# Search over biaxial strain in the (10-10) plane for a target volume per atom of BeO (wurtzite)

For BeO (wurtzite), the biaxial strain in the (10-10) plane is varied until the volume per atom comes to 6.95 Å³, within 0.01 Å³. The calculations use PBEsol in ABINIT. No settings other than 0, +0.8, +1.6 and +2.4 % can be run.

Starting at 0 % gives 6.86 Å³.

Value too low. The correction follows from the fact that stretching a crystal usually gives it more volume, so +0.8 % is run next and gives 6.94 Å³.

This matches the target within tolerance. Two runs in total.